### A crystal with the target electronic permittivity among crystals that contain tin

I looked for a crystal among 13 crystals that contain tin whose electronic permittivity is 4.66, allowing 0.20 either way, using r2SCAN in the unnamed plane-wave code on one candidate at a time. I list the band gap of each candidate here, as known from earlier calculations.

| candidate | band gap (eV) |
|---|---|
| Si3SnO8 (Immm) | 4.563 |
| MgCdSn2P4 (I-4) | 1.319 |
| Mg4SiSnO8 (F-43m) | 3.956 |
| LiGaSnS4 (I-4) | 2.750 |
| Si3SnO8 (C2/m) | 4.323 |
| Si2SnN4 (Pm) | 2.603 |
| SiSnC2 (P3m1) | 1.982 |
| GeSnSe4 (I-4) | 1.859 |
| MgSnPbBr6 (P312) | 2.242 |
| Sr4SnPbO8 (C2/m) | 2.581 |
| Ge2SnN4 (P2_1/m) | 1.624 |
| MgSnO3 (Cmcm) | 2.822 |
| SnO2 (Pbcn) | 2.072 |

Among crystals that contain tin, a larger band gap has mostly gone with a lower electronic permittivity in earlier results, so I let that guide which candidate to try. The first run, on MgCdSn2P4, gives 9.22. The result is too high. Next is Mg4SiSnO8, whose band gap is larger at 3.956 eV, and it gives 3.16. The value falls short, so the next candidate is MgSnO3, with the smaller band gap of 2.822 eV. I get 3.80. That is too low, so I take a crystal with a smaller band gap: MgSnPbBr6, with 2.242 eV. It gives 4.62. This crystal meets the target within the tolerance, and I stopped after four runs.